**A target density of states near the Fermi level among crystals of space group P3m1**

This section searches 10 crystals of space group P3m1 for a density of states near the Fermi level of 0.29 states/eV per atom, with a tolerance of 0.02 states/eV per atom. The calculations use r2SCAN in GPAW and proceed candidate by candidate. A separate relaxation with r2SCAN+rVV10 supplied the crystal structures. The candidates and their known mean atomic masses appear in the table.

| candidate | mean atomic mass (u) |
|---|---|
| ReMoSe2S2 | 84 |
| Ge2SnC | 69 |
| GaBAsN | 42 |
| HfMoTeSe3 | 106 |
| NbReSe2S2 | 84 |
| InBPN | 43 |
| GaBSbN | 54 |
| GaBPN | 31 |
| TaReSe2S2 | 98 |
| AlBAsN | 32 |

Among crystals of space group P3m1, a higher mean atomic mass has mostly gone with a higher density of states near the Fermi level in earlier results. The search uses this to choose among the candidates.

For InBPN, the first candidate, the calculation yields 0.18 states/eV per atom. Since the value is too low, the next candidate should have a higher mean atomic mass. For GaBSbN (54 u), the result is 0.30 states/eV per atom. With this result the target is met within the tolerance. This crystal is the answer, and the search took two runs.